At what biaxial strain in the (110) plane does the volume per atom of SiGe2 (I-4m2) reach 21.632 Å³, to within 0.050 Å³? We answer this with calculations using PET-MAD-S 1.6 in UPET. We are restricted to the settings -2, -1, 0, +1 and +2 %, and no other runs can be performed.

Starting at 0 %, we find 21.883 Å³.

At this stage the value is too high. It is known that stretching a crystal usually gives it more volume, and so the setting -1 % should bring the value closer to the target. The run gives 21.646 Å³.

This is within the tolerance of the target, so the search ends here.